For NiAu2PdSn4 (P-3m1), which biaxial strain in the (0001) plane gives a volume per atom of 19.79 Å³, within 0.04 Å³? We answer this with calculations in Quantum ESPRESSO, using PBEsol. Runs are possible at -1.2, 0, +1.2 and +2.4 % and at no other settings.

Starting at +1.2 %, we obtain 20.26 Å³. The value so far is too high. Since stretching a crystal usually gives it more volume, the next setting to try is -1.2 %, which gives 19.77 Å³. The result falls within the tolerance, so no further runs are needed. In all, two runs were made. To reach 19.79 Å³ exactly, interpolation between the runs suggests a setting of about -1.10 %.